There are 15 crystals that contain zinc to choose from. We want one whose shear modulus is 79 GPa, within 2 GPa, and we calculate one candidate at a time with SevenNet-0 in SevenNet.

Before we begin, it helps to see what is known. Earlier calculations give the following volumes per atom for the candidates.

```
candidate            volume per atom (Å³)
Mg3Zn3Cd2O8 (Cm)                   13.427
BaZnNF (P4/nmm)                    16.785
ZnCdGeSnO6 (R3)                    12.738
Mg2Zn2SiGeO8 (Imm2)                10.217
BaCaLiMgZn2 (Pm)                   26.503
Zn2InAgS4 (I-42m)                  22.622
Zn2PBr (P-6m2)                     22.717
ZnCdSi2O6 (C2/c)                   11.829
Zn5Cd3Se3S5 (Cm)                   23.610
ZnO (wurtzite)                     12.411
MgZnSe2 (P4/mmm)                   20.308
Mg3ZnS2O2 (Cmmm)                   14.090
BaCaLi2Zn2 (Amm2)                  25.981
MgZn2Cd3O6 (Cm)                    14.506
ZnAl4CdO8 (Cm)                     10.505
```

A trend from earlier results guides the choice. Among crystals that contain zinc, those whose volume per atom is larger mostly have a shear modulus that is lower.

First in line is Zn5Cd3Se3S5. The calculated shear modulus is 20 GPa.

The value is below the target. We therefore choose ZnAl4CdO8, which has a smaller volume per atom of 10.505 Å³, and obtain 42 GPa.

We are below the target, so the next crystal should have a smaller volume per atom. Mg2Zn2SiGeO8 fits, with 10.217 Å³, and gives 80 GPa.

That value is near enough to the target, and we stop here with this crystal.